Which of 9 crystals that contain nitrogen reaches a band gap of 2.75 eV, within 0.10 eV? To answer this, the band gap is computed with PBE in PySCF for one candidate at a time. A prior relaxation with LDA provided the crystal structures on which these calculations are based.

The table below gives the mean atomic mass of each candidate, which is available before the search begins.

```
candidate	structure	mean atomic mass (u)
Sc2InN3	P3m1	41.13
InBi3N4	Pm-3m	99.72
GdN	rock salt	85.63
GaInN2	P3m1	53.14
Sc3InN4	Pm-3m	38.21
TiSi5N8	I-4	21.45
AlB2N3	P6_3mc	15.10
HfN	rock salt	96.25
AlGaIn6N8	P3m1	56.11
```

In earlier results for crystals that contain nitrogen, crystals whose mean atomic mass is higher mostly have a band gap that is smaller, which serves as a guide for the selection.

1. The search starts with GaInN2, and the calculation gives 0.38 eV.
2. Since the result lies below the target, a crystal with a lower mean atomic mass is taken next: TiSi5N8, at 21.45 u, which gives 2.79 eV.

This crystal satisfies the target within the tolerance, which ends the search after two runs.